Search over strain along [010] under uniaxial stress for a prescribed density in Ti3MoN2 (Imm2)

The aim is to find the strain along [010] under uniaxial stress at which the density of Ti3MoN2 (Imm2) equals 6.19 g/cm³ to within 0.01 g/cm³. Calculations were performed with LDA in CP2K. Calculations are available only at -1.5, -0.75, 0, +0.75 and +1.5 %.

Starting at 0 %, the calculation gives 6.22 g/cm³.

The value obtained so far is too high, and stretching a crystal usually lowers its density. The search therefore moved to +1.5 %, where the result is 6.17 g/cm³.

Drawing a straight line through the last two points places the target at about +0.90 %. The run at +0.75 %, the nearest available setting, gives 6.19 g/cm³.

The result agrees with the target of 6.19 g/cm³ within the tolerance, so no further runs were made.